The question here is at which pressure the volume per atom of WTe2 (Fm-3m) reaches 24.1 Å³, within 0.1 Å³. We answer it with PBEsol calculations in the unnamed code. The set of settings that can be run is fixed to -2, -1, 0, 0.9, 2.1, 4.5, 9, 15, 22.5 and 30 GPa.

To begin, we calculate at 0 GPa. The result is 23.6 Å³.

The current result is too low. It is known that pressure lowers the volume per atom, so the search continues with -1 GPa. This gives 23.8 Å³.

The last two results, joined by a straight line, point to about -2.50 GPa. Running at the nearest available setting, -2 GPa, gives 24.1 Å³.

This is within the tolerance of the target, so the search stops here.

For reference, here are all of the runs from this section in the order they were made.

```
pressure (GPa)  volume per atom (Å³)
0                               23.6
-1                              23.8
-2                              24.1
```